For La2ScAlO6 (I4/m), the aim is a band gap of 4.08 eV, within 0.01 eV, and the biaxial strain in the (001) plane needed for it is sought through calculations with rSCAN in Quantum ESPRESSO 7.5. Structural relaxation preceded these calculations and was done with r2SCAN. Runs could be performed at 0, +1, +2 and +3 % and at no other settings.

To begin with, a run at 0 % gives 3.92 eV. With the first run placed at the extreme end of the range and its result too low, the search could only move in one direction. +1 % was therefore tried next, giving 4.02 eV. Drawing a straight line through the last two results puts the target near +1.6 %, so the next run is at +2 %, the closest setting available. It gives 4.08 eV. That result is within the tolerance, and no further runs were needed.